Determination of the biaxial strain in the (001) plane at which AlCl3 (C2/m) attains a target minimum optical phonon frequency

The aim is to find the biaxial strain in the (001) plane at which the minimum optical phonon frequency of AlCl3 (C2/m) equals 119 cm⁻¹ to within 1 cm⁻¹. Calculations were performed with PBE+D3(BJ) in the unnamed code. The computed settings are restricted to -2.4, -1.2, 0, +1.2 and +2.4 %.

The search starts at +2.4 %, with a result of 107 cm⁻¹. An end setting was used first and its value is too low. Only one side is left to search, and +1.2 % comes next, with 110 cm⁻¹. Drawing a straight line through the last two points places the target at about -2.4 %. The run at -2.4 %, the nearest available setting, gives 119 cm⁻¹. This value lies within the tolerance of the target, and the search stops here.

The runs are collected below in the order in which they were made.

```
strain (%),min. optical phonon at Γ (cm⁻¹)
2.4,107
1.2,110
-2.4,119
```